## Searching crystals that contain tellurium for a target shear modulus

A shear modulus of 14.0 GPa is wanted, within 0.1 GPa. The candidates are 9 crystals that contain tellurium. Each is calculated in turn, with r2SCAN+D4 in the unnamed plane-wave code. The mean nearest-neighbour distance of each candidate is known from earlier calculations. The values are listed below.

```
candidate           mean nearest-neighbour distance (Å)
Bi2Te2S (R-3m)                                    3.019
Al4TeSe2S (P3m1)                                  2.469
Bi2Te2Se (R-3m)                                   3.055
Cs6TeSF2 (Fm-3m)                                  3.102
Al2TeSe (P-6m2)                                   2.547
Ga2TeSe (P-6m2)                                   2.497
Ga4TeSe2S (P3m1)                                  2.452
AlGaTeSe (P3m1)                                   2.522
CdTe (zinc blende)                                2.827
```

Among crystals that contain tellurium, a larger mean nearest-neighbour distance has mostly been found together with a lower shear modulus. The choice of candidates is guided by this.

A first calculation is made for AlGaTeSe. It gives 16.7 GPa.

The value is too high. The next candidate, CdTe, has a larger mean nearest-neighbour distance (2.827 Å). For it, 13.9 GPa is obtained.

This is the crystal that was looked for, and the search ends.